# Strain along [110] under uniaxial stress required for a given transverse strain of LaAlO3 (cubic perovskite)

Target: a transverse strain of -0.44 % for LaAlO3 (cubic perovskite), within 0.04 %. Variable: strain along [110] under uniaxial stress. Method: PBE in the unnamed plane-wave code. Runs are possible only at the following settings: -2, -1, +1 and +2 %.

Starting point: -1 %, with a result of 0.22 %. So far the result is too high. It is known that a crystal that is stretched in one direction usually shrinks across it. The next setting is therefore +2 %, and it yields -0.41 %. The value is within the tolerance. The search ends.